Target: a density of 6.10 g/cm³ for Ge (Ia-3), give or take 0.02 g/cm³. The setting to find is the pressure. Calculations are done with PBEsol in VASP. The available settings are 0, 1, 2, 3 and 4 GPa. There are no runs at any other setting.

We start at 0 GPa. That gives 5.79 g/cm³. Current value: too low. The physics says that pressure raises the density, so the next setting is 2 GPa, and it yields 5.96 g/cm³. A straight line through the last two runs reaches the target at about 3.6 GPa. The nearest available setting is 4 GPa, which gives 6.11 g/cm³. That meets the target of 6.10 g/cm³ within the tolerance, which ends the search.